I looked for the strain along [010] under uniaxial stress that brings the transverse strain of Zr3Ti3C2N4 (Pmm2) to -0.320 %, within 0.040 %, using PBEsol in Quantum ESPRESSO and trying one setting after another. The settings open to us are -2.4, -1.2, +1.2 and +2.4 %, and no other values can be run.

The first run, at -2.4 %, gave 0.482 %. Since the value was too high and a crystal that is stretched in one direction usually shrinks across it, the sensible next step was -1.2 %. It gave 0.230 %.

From a linear estimate based on the last two runs, the target should lie near +1.4 %, so I went to the nearest available setting, +1.2 %, and got -0.213 %. The change was in the right direction, only too small, so I moved further to +2.4 %. That gave -0.410 %. No setting reached the target in the end. +1.2 % and +2.4 % are neighbours among the available settings, and -0.320 % lies between their results, yet neither result falls within the tolerance. The closer of the two is +2.4 %, with -0.410 %, and a straight line between them reaches the target at about +1.9 %.

Below is the full list of those runs, kept in the order in which they were made.

| strain (%) | transverse strain (%) |
|---|---|
| -2.4 | 0.482 |
| -1.2 | 0.230 |
| 1.2 | -0.213 |
| 2.4 | -0.410 |